Here we go through 14 crystals of space group P4/mmm, calculating the Young's modulus of one at a time with PBEsol in the unnamed plane-wave code, until one reaches 294.32 GPa within 10.00 GPa.

Here are the volumes per atom of the candidates, from calculations done before.

```
candidate  volume per atom (Å³)
SrCaTa2O6                12.803
Sr6SiSN2                 25.730
LiLaIn6                  24.168
Cu2RuMo                  12.919
YScCu2                   18.319
ScInN2                   11.905
Rh2WMo                   14.350
TaNbAg2                  16.852
Ca2TiFeO6                10.813
Mn6AlAgC2                11.135
Al3Co2Ag                 12.814
ZrAl6W                   15.901
Ba2CrHgS4                28.149
NiSiGe                   14.117
```

The choice is guided by a trend seen in earlier results for crystals of space group P4/mmm: a larger volume per atom mostly means a lower Young's modulus.

The search begins with LiLaIn6. Its calculated Young's modulus is 58.89 GPa. This is too low, so we go to a crystal with a smaller volume per atom: ScInN2, whose volume per atom is 11.905 Å³. It gives 300.40 GPa. The search ends here, since this crystal is the one sought.